Search among 13 crystals that contain titanium for a Young's modulus of 122.93 GPa (tolerance 9.00 GPa). Each candidate run separately, PET-OMat-S in UPET 0.3.1. Earlier calculations give the following formation energy for the candidates.

```
candidate	formation energy (eV/atom)
Ti4CoPt3Si8 (Pm)	-0.500
TiMoCN (R3m)	-0.757
Ti2Al12WMo (P4/mmm)	-0.314
CsRbTi4P2C2 (I4mm)	-0.430
TiAl10W (P312)	-0.178
TiAlN2 (P4/mmm)	-1.362
Ti5Nb2N7 (C2/m)	-1.539
Ti3Mn3InP (Amm2)	-0.259
Hf2TiVN4 (P4mm)	-1.590
ZrTiSiGe (P2_1)	-0.757
Ti2AlMo (P4/mmm)	-0.342
Ti2AlNi2Sb (R3m)	-0.572
Ti3WSi8 (Amm2)	-0.416
```

For crystals that contain titanium, earlier results give a trend: where the formation energy is higher, the Young's modulus is mostly lower. The choice of candidates follows this.

1. Began with Ti5Nb2N7, which gives 360.53 GPa.
2. Above target. The next candidate, CsRbTi4P2C2, has a higher formation energy of −0.430 eV/atom and returns 37.87 GPa.
3. This is too low, so the next candidate has a lower formation energy: TiMoCN, with −0.757 eV/atom. It gives 353.94 GPa.
4. A line through the last two points gives formation energy near −0.518 eV/atom. Ti4CoPt3Si8, at −0.500 eV/atom, is nearest. Result 123.97 GPa.

That meets the target of 122.93 GPa, so this crystal is the one looked for. Stopped after four runs.